A crystal with a chosen shear modulus among crystals of space group Fm-3m

The task is to find which of 12 crystals of space group Fm-3m has a shear modulus of 51.95 GPa, to within 4.00 GPa. We work through the candidates one by one. The calculations use MACE-MPA-0+D3(BJ) in MACE. The following table gives the volume per atom of every candidate, taken from earlier calculations.

```
candidate  volume per atom (Å³)
SrCaTi2O6                11.781
Sr2ZrPdO6                13.283
Ba2YbSbO6                15.316
ZrTiPb2O6                13.408
Ba2ZrPdO6                14.073
Sr2TiSnO6                12.744
Sr2HfGeO6                12.383
Ba2TiPbO6                14.333
Ba2SnPbO6                15.224
Cs2SnI6                  44.279
Cs2TeI6                  45.306
Sr2LuFeO6                12.984
```

Earlier results for crystals of space group Fm-3m show a trend. Those with a larger volume per atom mostly have a lower shear modulus. I used this to choose the next candidate.

1. First we calculate Ba2TiPbO6. It gives 76.96 GPa.
2. Since the result is too high, we look for a larger volume per atom. Ba2YbSbO6 has 15.316 Å³. Its result is 54.50 GPa.

This result is within the tolerance, so the search is over. This is the crystal we wanted.